Using r2SCAN in the unnamed plane-wave code, we look for the biaxial strain in the (0001) plane at which MoN (P6_3/mmc) has a mean nearest-neighbour distance of 2.143 Å, give or take 0.001 Å. The workflow can run calculations only at -2.4, -1.6, -0.8 and 0 %.

We start at -2.4 % and obtain 2.138 Å.
So far the result is too low, and stretching a crystal usually moves its atoms apart. The search therefore moves to -1.6 %, on the side that corrects this, and obtains 2.144 Å.
The run at -1.6 % gives 2.144 Å and so meets the target of 2.143 Å. In total we needed two runs.